# Searching crystals that contain lead for a target minimum direct gap

The question is which of 9 crystals that contain lead has a minimum direct gap of 4.581 eV, within 0.200 eV. The minimum direct gap is calculated with HSE06 in VASP, one candidate at a time. The input structures had been relaxed with PBEsol. Each candidate has a known mean atomic mass. These values are listed here.

| candidate | mean atomic mass (u) |
|---|---|
| V2Pb3O8 (C2) | 65 |
| Nb2Pb3O8 (C2) | 72 |
| CaZr3Pb2O9 (P4mm) | 58 |
| Pb5TeSe4 (C2/m) | 148 |
| Pb5Te4Se (R-3m) | 163 |
| Ba2ZrPbO6 (P4/mmm) | 67 |
| SnPbTeSe (R3m) | 133 |
| SnPbC2 (P3m1) | 87 |
| ZrTi2Pb3O9 (Pmm2) | 64 |

Earlier results for crystals that contain lead show a trend. Those with a higher mean atomic mass mostly have a smaller minimum direct gap. This trend guides the choice of candidates.

1. First, ZrTi2Pb3O9 is calculated. It gives 3.620 eV.
2. The result is below the target. The next candidate should have a lower mean atomic mass. That is CaZr3Pb2O9, at 58 u, which gives 4.555 eV.

This crystal meets the target. No further candidates were checked.